One candidate at a time, SCAN+rVV10 runs in VASP 6.6.1 look for a crystal among 10 crystals that contain titanium with a formation energy of -1.1086 eV/atom, within 0.0700 eV/atom.

The volume per atom of every candidate is known from earlier calculations and listed below.

| candidate | structure | volume per atom (Å³) |
|---|---|---|
| TiN | Pm-3m | 11.540 |
| Ti3Ag5 | Amm2 | 16.726 |
| TiN | zinc blende | 11.969 |
| Ti5Ir3 | P4/mmm | 14.835 |
| TiIrSi | P-62m | 14.108 |
| Sr2TiTaNi2As4 | C222 | 20.059 |
| Sr2TiPtO6 | I4/m | 12.003 |
| TiN | NiAs type | 9.786 |
| Ti5Ru3 | P4/mmm | 14.817 |
| TiAg3 | P6_3/mmc | 16.872 |

Earlier results for crystals that contain titanium show that a larger volume per atom mostly goes with a higher formation energy, which guides the choice. First candidate: TiN (NiAs type), with a formation energy of -1.8185 eV/atom. To go up, the next choice is Sr2TiPtO6, whose volume per atom of 12.003 Å³ is larger. It gives -2.7370 eV/atom. Sr2TiPtO6 breaks the rule of thumb and moves away from the target. Since volume per atom is not all that counts, the search goes on. Since the result falls short of the target, the next candidate is chosen with a larger volume per atom. This is TiAg3, with a volume per atom of 16.872 Å³, and its calculation yields 0.1006 eV/atom. The linear estimate from the last two results is a volume per atom of about 14.797 Å³. The closest remaining candidate is Ti5Ru3, at 14.817 Å³: -0.7097 eV/atom. Linear estimate: a volume per atom of about 13.805 Å³. Nearest remaining candidate TiIrSi (14.108 Å³), result -1.1121 eV/atom. This crystal is the one the search was looking for.